### Finding a crystal with the required band gap among crystals that contain sodium

Problem: which of the 15 crystals that contain sodium has a band gap of 2.979 eV, to within 0.200 eV? The band gap is calculated with PW91 in SIESTA 5.4.2, one candidate at a time. Before these calculations, the structures were relaxed with PBE.

The table gives the known mean atomic mass of each candidate.

| candidate | structure | mean atomic mass (u) |
|---|---|---|
| KNaPt4Se3S3 | Cm | 98 |
| NaLaSn2O6 | Amm2 | 50 |
| NaScZr2O6 | I-42m | 35 |
| NaScSn2O6 | I-42m | 40 |
| NaLiGe2 | C2 | 44 |
| NaHClF | R3m | 20 |
| NaMnO2 | C2/m | 27 |
| NaLaTi2O6 | Cmmm | 35 |
| Na2TaNbO6 | C2/c | 42 |
| NaScHf2O6 | I-42m | 52 |
| NaBiO2 | P4mm | 66 |
| NaLiNb2Se6 | R32 | 69 |
| NaCrO2 | C2/m | 27 |
| Na4PdPtAs4 | C2/m | 69 |
| K2NaWF6 | Fm-3m | 40 |

For crystals that contain sodium, earlier results show the band gap is mostly smaller where the mean atomic mass is higher. That points the way. The calculation for Na2TaNbO6, taken first, gives 3.794 eV. Too high. We therefore take NaScHf2O6, whose mean atomic mass is higher (52 u), and obtain 3.082 eV. This crystal therefore meets the requirement, which ends the search.